The task is to determine the share of Se replaced by S at which the mean nearest-neighbour distance of MnPSe3 (single layer) reaches 2.14 Å, within 0.01 Å. This is addressed by calculations with PBEsol in GPAW. Calculations are available only at the following settings: 0, 16.7, 66.7, 83.3 and 100 %.

The starting point is 83.3 %. The result there is 2.16 Å. Since the result exceeds the target and the direction is not yet known, a further run is made at 16.7 %, giving 2.25 Å. Drawing a straight line through the two most recent results gives an estimate of about 98 %. At 100 %, the nearest setting available, the value is 2.14 Å. The result agrees with the target of 2.14 Å within the tolerance, so no further runs are needed.